This search varies the strain along [001] under uniaxial stress for GaIn (Aem2) until its density comes within 0.005 g/cm³ of 6.612 g/cm³. Each run uses LDA in CP2K 2026.2. Runs are possible only at -1.2, 0, +1.2 and +2.4 %.

We start at 0 % and get 6.683 g/cm³. The value so far is too high. Since stretching a crystal usually lowers its density, the next run uses +2.4 %. It gives 6.615 g/cm³. The result is close enough to the target of 6.612 g/cm³. The search stops here.